Among 12 crystals of space group R3, we look for one whose band gap comes to 3.13 eV, allowing 0.10 eV. The band gap is obtained with PBE in GPAW 26.7.0, candidate by candidate. Relaxation of the crystal structures had been carried out with PBEsol before the present calculations. The following table gives the mean atomic mass, known already, for all candidates.

```
candidate	mean atomic mass (u)
Fe3RuC4	39.6
GaInBi2O6	69.8
Na2TaNbO6	41.6
NaLiNb2O6	31.2
Na2HfMoO6	41.6
Fe3RuPb4	137.2
TiCd2SnO6	48.7
Ti2ZnCdO6	37.0
Pt4SbAs7	118.9
HfCd2SnO6	61.8
HfZnGeSnO6	53.1
Ti3Nb3SnSb	82.8
```

For crystals of space group R3, earlier results link a higher mean atomic mass to a smaller band gap in most cases. The choice of the next candidate follows this rule. The search starts with HfZnGeSnO6. Its band gap is 1.98 eV. Being too low, the value points to a lower mean atomic mass. Accordingly, NaLiNb2O6 (31.2 u) is calculated next, giving 3.16 eV. With this result inside the tolerance, the search among the crystals stops here.